The question is at which shear strain between [110] and [001] the minimum direct gap of ZnTe (zinc blende) reaches 1.03 eV, within 0.01 eV. Calculations with PBEsol in FLEUR answer it. The crystal structures had been relaxed with r2SCAN before these calculations. The available runs are limited to 0, +1.5, +3 and +4.5 %.

The first setting is 0 %. It gives 1.13 eV. Too high a result at the end of the range leaves only one direction open. The first run gave such a result. The next run therefore uses +1.5 %. It yields 1.08 eV. A straight line through the last two points crosses the target at about +3.0 %. The run at +3 %, the nearest setting, gives 1.03 eV. The result is close enough to the target. The search took three runs.